Adjusting the pressure to set the minimum direct gap of SrTiO3 (cubic perovskite)

Calculations at the PBE level in CP2K 2026.2 were used to locate the pressure at which SrTiO3 (cubic perovskite) attains a minimum direct gap of 2.22 eV, to within 0.01 eV. Runs can be carried out only at 0, 4, 8, 12 and 16 GPa, with no intermediate settings.

A first calculation at 0 GPa gives a value of 2.17 eV.

With the first run placed at one end of the range of settings and its result too low, all remaining candidates lie on a single side. Among them, 8 GPa comes next, and it gives 2.23 eV. Since this is within the tolerance, the search is complete after two runs.